## Finding the biaxial strain in the (001) plane that gives Ti2WMoSi4 (Pm) a chosen density

At which biaxial strain in the (001) plane does the density of Ti2WMoSi4 (Pm) come to 7.17 g/cm³, within 0.01 g/cm³? I used LDA calculations in SIESTA 5.4.2 to find out. Only the settings 0, +1, +2 and +3 % are open to calculation here.

My first run was at 0 %, and the result is 7.25 g/cm³. The current value is too high. From physics, stretching a crystal usually lowers its density. The next setting is therefore +1 %, and there the value is 7.17 g/cm³. This is within the tolerance, so I ended the search here.